Finding the share of O replaced by N that gives In2Si2O7 (C2/m) the wanted lattice parameter c

I am searching for the share of O replaced by N that brings the lattice parameter c of In2Si2O7 (C2/m) to 4.7632 Å, within 0.0030 Å. Each run is a PET-OMat-S+D3(BJ) calculation in UPET. The settings open to me are 0, 4.76, 7.14 and 14.29 %, and nothing else.

Starting at 4.76 %, I get 4.7513 Å. Too low. With a single point I cannot tell the direction, so I tried 0 % as well and got 4.7263 Å.

A straight line through the last two runs reaches the target at about 7.0 %. The nearest setting available is 7.14 %, which gives 4.7651 Å. This is within tolerance, so the search ends after three runs.